### Locating a specified Debye temperature among crystals that contain arsenic

Objective: identify which of 10 crystals that contain arsenic has a Debye temperature of 221.5 K, within 8.0 K. The Debye temperature is calculated with SevenNet-0 in SevenNet 0.13.0, one candidate at a time.

The table below gives the mean atomic mass of every candidate, which is known beforehand.

| candidate | mean atomic mass (u) |
|---|---|
| In6SbAsP4 (C222) | 84.12 |
| Al2AsP (R3m) | 39.96 |
| SrMnNiAs2 (I-4m2) | 70.22 |
| MnCoAs4 (P2/m) | 68.93 |
| Al2Ga4AsN5 (P3m1) | 39.82 |
| Mg2SiGeAs4 (I-4) | 56.13 |
| AlGaSbAs (R3m) | 73.35 |
| Al3GaCd4As4S4 (R3m) | 64.26 |
| Lu2VAsS8 (I-4m2) | 61.02 |
| GaAlAs2 (I-42d) | 61.64 |

Earlier results for crystals that contain arsenic show that a higher mean atomic mass mostly goes with a lower Debye temperature. This guides the choice among crystals that contain arsenic.

1. Candidate 1: Al2AsP. Result: 411.8 K.
2. The result is above the target, so the next candidate has a higher mean atomic mass: AlGaSbAs, at 73.35 u. It gives 234.9 K.
3. Since the value exceeds the target, In6SbAsP4 is chosen next for its higher mean atomic mass of 84.12 u. Result: 220.0 K.

The target of 221.5 K is met by this crystal, and the search stops here.